We search among 10 crystals that contain hafnium for one with a band gap of 6.636 eV within 0.100 eV, computing one candidate after the other with HSE06@PBE in GPAW. All structures were relaxed with PBE before these calculations.

The candidates and their known mean atomic masses:

| candidate | mean atomic mass (u) |
|---|---|
| HfSiO4 (R-3m) | 45 |
| HfZn2SnO6 (R3) | 52 |
| ZrHf3Se8 (Pmm2) | 105 |
| BaHf2SnO6 (Pmm2) | 71 |
| RbYHf2O6 (P4/mmm) | 63 |
| ZrHf2SiO8 (Amm2) | 50 |
| SrHf2SnO6 (Amm2) | 66 |
| Hf3GeO8 (Cmcm) | 61 |
| Hf3GeO8 (Cmmm) | 61 |
| HfSi2O6 (C222) | 37 |

Earlier results for crystals that contain hafnium show that those with a higher mean atomic mass mostly have a smaller band gap. We use this to guide the choice.

A first calculation for HfZn2SnO6 yields 4.271 eV.

We need a lower mean atomic mass and take HfSi2O6, with 37 u. It returns 6.623 eV.

The result satisfies the target 6.636 eV, so the search ends here. It takes two runs.